The biaxial strain in the (110) plane at which the minimum direct gap of HfSi2SnO8 (I-4m2) equals 2.54 eV, to within 0.02 eV, is found by calculations in CP2K 2026.2 with PBE. Before these calculations, the structures were relaxed with PBEsol. The set of settings for which results can be obtained is limited to -2, -1, 0, +1 and +2 %.

The first run, at 0 %, gives 2.77 eV. Too high, direction unknown. Second run at -1 %: 2.88 eV.

A straight line through the last two runs reaches the target at about +2.1 %. The nearest available setting is +2 %, which gives 2.53 eV. The tolerance is met, so no further run is needed.